### Finding a crystal with a chosen effective electron mass among crystals of four elements

Using VASP with r2SCAN+D3(BJ), we calculate the effective electron mass of one candidate at a time until one of the 9 crystals of four elements comes within 0.02 mₑ of 0.15 mₑ. Before starting, it helps to look at what is already known. The minimum direct gap of each candidate has been calculated before and is given below.

```
candidate          minimum direct gap (eV)
Ga2In2Se3S (P3m1)                     1.08
In8TeSe4S3 (P3m1)                     0.58
HfSn2SeS5 (P3m1)                      1.60
In8Te4Se3S (P3m1)                     0.41
Ga4In2Se3S3 (Cm)                      1.41
ZrSn2SeS5 (P3m1)                      1.51
CuBiSCl2 (Cmcm)                       0.80
AlSiPS (P3m1)                         2.32
AlGa2BP4 (Pmm2)                       1.79
```

Among crystals of four elements, a larger minimum direct gap has mostly gone with a larger effective electron mass in earlier results. This tells us where to look first.

For AlSiPS, our first candidate, the calculation gives 0.52 mₑ.

To bring the result down, we pick a crystal with a smaller minimum direct gap, namely Ga2In2Se3S at 1.08 eV. The calculation gives 0.16 mₑ.

So this crystal fits the target within the tolerance, and we stop here.